### A target defect formation energy among hydrogen interstitials in crystals that contain boron

We look for a crystal among 10 hydrogen interstitials in crystals that contain boron whose defect formation energy is 1.51 eV, to within 0.05 eV. Each candidate is calculated in turn, using PET-MAD-S 1.6 in UPET 0.3.1.

Earlier calculations give the maximum shift of a host atom for every candidate. The following table lists them.

| candidate | crystal structure | defect | max. shift of a host atom (Å) |
|---|---|---|---|
| InBP2 | R3m | H interstitial, cell of 29 atoms | 0.693 |
| Ru2B3 | P6_3/mmc | H interstitial, cell of 41 atoms | 0.050 |
| NbB2 | P6/mmm | H interstitial, cell of 25 atoms | 0.053 |
| B2PN | R3m | H interstitial, cell of 29 atoms | 0.619 |
| RuB2 | Pmmn | H interstitial, cell of 25 atoms | 0.042 |
| BAsC2 | Pmm2 | H interstitial, +1% biaxial strain in the (100) plane, cell of 33 atoms | 0.532 |
| WB4 | Immm | H interstitial, cell of 41 atoms | 0.100 |
| NiB | Cmcm | H interstitial, cell of 25 atoms | 0.085 |
| ThB6 | Pm-3m | H interstitial, cell of 29 atoms | 0.040 |
| Cr3B2 | P4/mbm | H interstitial, cell of 31 atoms | 0.162 |

Within hydrogen interstitials in crystals that contain boron, the maximum shifts of a host atom and defect formation energies from earlier results mostly move in opposite directions. A larger maximum shift of a host atom thus points to a lower defect formation energy. This guides which candidate is tried next.

We start with the H interstitial in B2PN. The calculation gives 0.79 eV. The target is higher than this result. A candidate with a smaller maximum shift of a host atom is therefore chosen. The H interstitial in Cr3B2, at 0.162 Å, gives 0.59 eV. Against the trend, the H interstitial in Cr3B2 gives a result further from the target. The search goes on, with maximum shift of a host atom as a guide but not a rule. To bring the value up, the H interstitial in RuB2 is chosen for its smaller maximum shift of a host atom of 0.042 Å. It yields 1.47 eV. The tolerance is met by this crystal. The search took three runs in total.